Calculations with LDA in VASP were used to determine the biaxial strain in the (001) plane at which the density of states near the Fermi level of PrClO (P4/nmm) reaches 3.523 states/eV per atom, within 0.020 states/eV per atom. No settings other than -3, -1.5, 0, +1.5 and +3 % were considered in the calculations.

First, a run at 0 % is performed, giving 3.366 states/eV per atom.

This is too low, and the direction cannot be told from one run, so a second run is made at +3 %, giving 3.519 states/eV per atom.

The deviation from the target is within the tolerance. The search was therefore closed.